### Finding the share of In replaced by Al that gives In2AsP (R3m) a chosen lattice parameter c

The goal here is to find the share of In replaced by Al at which In2AsP (R3m) has a lattice parameter c of 7.24 Å, within 0.03 Å. We answer this with PET-OMat-S+D3(BJ), using UPET. The runs can only be made at the following settings: 0, 25, 50, 75 and 100 %.

The first run, at 100 %, gives 6.81 Å. The first run was made at an extreme setting, and the result was below the target. This leaves settings on one side only. We therefore try 75 % next and obtain 6.95 Å. Following a straight line through the last two points, the target should lie near 23 %. So the next run is at 25 %, the closest setting, and gives 7.23 Å. With this result close enough to 7.24 Å, the search ends after three runs.

Here is an overview of all the runs, given in the same order as they were made.

```
share replaced (%),c (Å)
100,6.81
75,6.95
25,7.23
```